**A search over the biaxial strain in the (001) plane for the band gap of Ti3Bi4O12 (C2/m)**

Using LDA as run in CP2K, calculations are performed for Ti3Bi4O12 (C2/m) at several values of the biaxial strain in the (001) plane until its band gap lies within 0.009 eV of 1.453 eV. Structural relaxation had been carried out with PBE before the properties were calculated. For this question, the available settings are -0.8, 0, +0.8 and +1.6 %. Runs at any setting in between cannot be made.

At 0 %, the first run gives a value of 1.528 eV.

Because the result is too high and a single run cannot reveal the direction to take, a further calculation follows at +0.8 %. It gives 1.599 eV.

The last two runs define a straight line that crosses the target at about -0.85 %. Of the available settings, -0.8 % is closest, and it yields 1.452 eV.

With this result the target of 1.453 eV is met within the tolerance, and the search ends.